This entry seeks a crystal with a formation energy of -2.668 eV/atom, within 0.090 eV/atom, among 14 crystals of 5 elements. Each candidate is calculated in turn with PBE, using Quantum ESPRESSO. The known mean atomic masses of the candidates are as follows.

| candidate | structure | mean atomic mass (u) |
|---|---|---|
| NaLiTaNbO6 | R3 | 39.98 |
| ZnBe2CdTeSe3 | Pmm2 | 70.04 |
| CsKPbH6O6 | R3 | 32.08 |
| Ga5InSb3As2P | Cm | 84.13 |
| CsRbPdBiAs | Amm2 | 121.74 |
| K2In2IBr2Cl | P4mm | 78.75 |
| Cd2Pb2Te2SeS | P1 | 125.68 |
| Zn4CdTe2Se2S | Cm | 81.91 |
| ZrHfNb2MoN5 | Imm2 | 62.15 |
| KSrHfBiO6 | F-43m | 61.02 |
| Li4NbBi2SbO12 | Imm2 | 42.62 |
| Ba3ZrNbSnO9 | Amm2 | 57.25 |
| LiLaHfTiO6 | F-43m | 46.82 |
| Sc4AlInBN7 | Cm | 30.75 |

Earlier results for crystals of 5 elements show that those with a higher mean atomic mass mostly have a higher formation energy. This guides the choice of candidate. The first candidate is KSrHfBiO6, with a formation energy of -2.222 eV/atom. The result exceeds the target. The next candidate is therefore LiLaHfTiO6, whose mean atomic mass is lower at 46.82 u, and it yields -3.042 eV/atom. From the last two results, a linear estimate suggests a mean atomic mass of about 53.30 u. The remaining candidate nearest to this is Ba3ZrNbSnO9 (57.25 u), giving -2.722 eV/atom. With the target of -2.668 eV/atom met within the tolerance, the search ends here, after three runs, with this crystal.